Tuning the volume per atom of CuAgAs2S2 (Pmn2_1) by strain along [100] under uniaxial stress

For CuAgAs2S2 (Pmn2_1), we look for the strain along [100] under uniaxial stress that gives a volume per atom of 20.649 Å³, accepting a deviation of 0.006 Å³. The runs are done with VASP at the PBEsol level. Keep in mind that calculations are possible at -1.5, -1, -0.5 and 0 % and at no other settings.

We begin with 0 %, which yields 20.692 Å³. Known from physics: stretching a crystal usually gives it more volume. With the current value too high, the search moves to -1 % and obtains 20.610 Å³. The last two runs, joined by a straight line, point to roughly -0.52 %. At -0.5 %, the nearest setting available, the result is 20.652 Å³. With this, the target of 20.649 Å³ is met within the tolerance, and the search stops.